NaSbO3 (R-3): the biaxial strain in the (0001) plane required for a prescribed in-plane stress

We sought the biaxial strain in the (0001) plane at which the in-plane stress of NaSbO3 (R-3) reaches -3.39 GPa, within 0.30 GPa, using r2SCAN calculations in VASP. Runs can be carried out only at -1, -0.5, +0.5 and +1 %, with no intermediate settings.

The first run, at -0.5 %, gives -1.59 GPa. It is known that more stretching needs more tensile stress. As the value reached so far is too high, the search moves to the side this points to, where -1 % gives -3.30 GPa. The value is within the tolerance, which ends the search.